The biaxial strain in the (001) plane is sought at which Zn3CdO4 (Cm) has a mean nearest-neighbour distance of 2.0042 Å within 0.0009 Å. Each run is a PBEsol calculation in Quantum ESPRESSO. The accessible settings are limited to 0, +1.2, +2.4 and +3.6 %.

A first run at 0 % yields 1.9918 Å. Because stretching a crystal usually moves its atoms apart, a value that is too low calls for a move to +1.2 %. That setting gives 1.9980 Å. By a straight line through the last two results, the target lies at about +2.4 %. Run at the nearest setting, +2.4 %: 2.0043 Å. This meets the target within the tolerance, and no further runs are needed.

The runs are given below in the sequence in which they were performed.

| strain (%) | mean nearest-neighbour distance (Å) |
|---|---|
| 0 | 1.9918 |
| 1.2 | 1.9980 |
| 2.4 | 2.0043 |